Calculations with r2SCAN in the unnamed plane-wave code determine the strain along [111] under uniaxial stress that brings the volume per atom of Sr2LiReO6 (Fm-3m) to 12.180 Å³ within 0.010 Å³. Of all settings, only 0, +1, +2 and +3 % can be used for runs.

Run 1 at 0 %: 12.082 Å³. Current value: too low. Because stretching a crystal usually gives it more volume, the search moves to +1 % and obtains 12.153 Å³. The step helped but not enough. Continuing to +2 % gives 12.225 Å³. Search ended without a match. Results for the adjacent settings +1 % and +2 % enclose 12.180 Å³ but are outside tolerance. +1 % comes closest with 12.153 Å³, and a straight line between the two crosses the target near +1.4 %.

Each run above, listed in sequence:

<table>
<tr><th>strain (%)</th><th>volume per atom (Å³)</th></tr>
<tr><td>0</td><td>12.082</td></tr>
<tr><td>1</td><td>12.153</td></tr>
<tr><td>2</td><td>12.225</td></tr>
</table>